## Finding a crystal with a wanted density among crystals that contain tellurium

Using r2SCAN+D3(BJ) in GPAW, we will calculate the density of 12 crystals that contain tellurium one by one until we find one at 5.273 g/cm³, allowing a deviation of 0.100 g/cm³. The following table shows the mean atomic mass of each candidate, known in advance.

| candidate | structure | mean atomic mass (u) |
|---|---|---|
| Hg4TeS3 | P3m1 | 128.3 |
| CdPbTe2 | R3m | 143.7 |
| Ga2TeSe | R3m | 86.5 |
| GaTe | P-6m2 | 98.7 |
| CdTe | wurtzite | 120.0 |
| TiTe2 | P6_3/mmc | 101.0 |
| Ga2TeS2 | I4_1md | 66.2 |
| Ga6In2Te3Se5 | P3m1 | 89.1 |
| TaNbTe2Se2 | P3m1 | 114.5 |
| SiTe2 | Ibam | 94.4 |
| WTeSe | P-3m1 | 130.1 |
| CdSnTeSe | P-6m2 | 109.4 |

Among crystals that contain tellurium, those with a higher mean atomic mass have mostly shown a higher density in earlier results. That rule guides the choice here. Starting with CdTe, the calculation yields 5.802 g/cm³. That is too high, so next is a crystal with a lower mean atomic mass: TaNbTe2Se2, at 114.5 u. It gives 7.717 g/cm³. This time the rule of thumb did not hold: TaNbTe2Se2 took us further from the target. Clearly the mean atomic mass is not the only factor, so we go on. Because the result is too high, we choose Ga6In2Te3Se5, whose mean atomic mass of 89.1 u is lower. Its result is 5.302 g/cm³. That value is close enough to the target of 5.273 g/cm³, and this crystal is the one the search was after. It took three runs.